Using PBEsol in VASP 6.6.1, I search for the biaxial strain in the (010) plane that gives AlGaSbP (Pmm2) a minimum optical phonon frequency of 72.53 cm⁻¹, with a tolerance of 0.40 cm⁻¹. Only the following settings can be used for a run: -2, -1, 0, +1 and +2 %.

I start at 0 %, which gives 70.96 cm⁻¹. Too low so far. I need a second point to see the direction, and the run at -1 % gives 68.57 cm⁻¹. The straight line through the last two results crosses the target at about +0.7 %. At the nearest setting, +1 %, I get 72.66 cm⁻¹. This result is close enough to the target of 72.53 cm⁻¹, and I end the search after three runs.

All runs described so far are summarized below, listed in the order they were made.

| strain (%) | min. optical phonon at Γ (cm⁻¹) |
|---|---|
| 0 | 70.96 |
| -1 | 68.57 |
| 1 | 72.66 |